The question now is which of 12 crystals that contain phosphorus has a band gap of 0.81 eV, to within 0.05 eV. I calculate the band gap with HSE06 in VASP, one candidate at a time. The geometries used here come from an earlier relaxation with PBE, which is a different method.

The following table gives the mean atomic mass of the candidates, which is known beforehand.

```
candidate,mean atomic mass (u)
Al3In3Sb2As3P (P31m),77
LiMnPO4 (I-4),22
Al3SbAsP (P3m1),51
GaIn4AsP4 (Imm2),73
Al6Sb4AsP (C222),63
LiZnP (half-Heusler),34
Ga2In2As3P (C2),78
Sc3BePS4 (P-43m),34
BeBi3PS4 (P-43m),88
CdSnP2 (I-42d),73
GaInBiP (P3m1),106
K4ZnP2 (R-3m),41
```

I rely on a pattern seen earlier for crystals that contain phosphorus: those with a higher mean atomic mass mostly show a smaller band gap.

I start with GaInBiP, whose band gap comes out at 0.00 eV. Too low, then. I move to Ga2In2As3P, whose mean atomic mass is lower at 78 u, and get 0.79 eV. The result lies within the tolerance of the target, which makes this the crystal I wanted.